The aim is to find the biaxial strain in the (0001) plane at which NaCoO2 (R-3m) has a basal-plane lattice thermal conductivity at 300 K of 43 W/(m K) to within 1 W/(m K), using PBEsol in VASP 6.6.1. Calculations can only be run at the following settings: -2, -1, 0, +1 and +2 %.

Starting at -1 %, we obtain 50 W/(m K). Too high, but a single run gives no direction, so we added a run at +1 %. It gives 43 W/(m K). That falls within the tolerance, which ends the search after two runs.